Goal: find the strain along [100] under uniaxial stress that brings the band gap of ScGaN2 (P-4m2) to 3.501 eV, give or take 0.009 eV. Method: GLLB-SC, code: GPAW 26.7.0. Keep in mind that the geometries were taken from a PBEsol relaxation done beforehand. Only 0, +1.5, +3 and +4.5 % are available as settings for a run.

At 0 % the result is 3.549 eV. With the first run at an end of the range and its value too high, there is just one side left to search. Next in line is +3 %, giving 3.431 eV. Drawing a straight line through the last two points puts the target near +1.2 %. So we go to +1.5 %, which gives 3.495 eV. This is close enough to the target of 3.501 eV, and the search stops after three runs.